Finding the pressure at which HfNb4N5 (Immm) reaches a given lattice parameter b

At which pressure does the lattice parameter b of HfNb4N5 (Immm) reach 4.323 Å, within 0.003 Å? PBEsol calculations in VASP 6.6.1 answer this. Calculations are available only at the following settings: 0, 5, 10 and 15 GPa.

The search begins at 0 GPa, with a result of 4.361 Å.
The value so far is too high. Since pressure usually shortens the lattice parameters, the next run uses 5 GPa, which gives 4.342 Å.
The last two runs, joined by a straight line, meet the target at about 10.0 GPa. The run at 10 GPa, the nearest available, gives 4.324 Å.
The target of 4.323 Å is thus met within the tolerance, and the search stops here.